The question here is at which biaxial strain in the (001) plane the volume per atom of HfGeO4 (Cmmm) comes to 11.15 Å³, to within 0.02 Å³. Calculations with PBEsol in Quantum ESPRESSO are used to find it. We are restricted here to a fixed set of settings, namely 0, +1, +2 and +3 %.

Our starting point is 0 %. There the result is 10.99 Å³.

The result is too low. Physics helps with the next choice here: stretching a crystal usually gives it more volume. Following this, we move to +2 %, which gives 11.30 Å³.

By a linear estimate through the last two runs, the target lies near +1.0 %. The run at +1 %, the nearest available setting, gives 11.14 Å³.

That lies close enough to the target of 11.15 Å³, and the search is complete after three runs.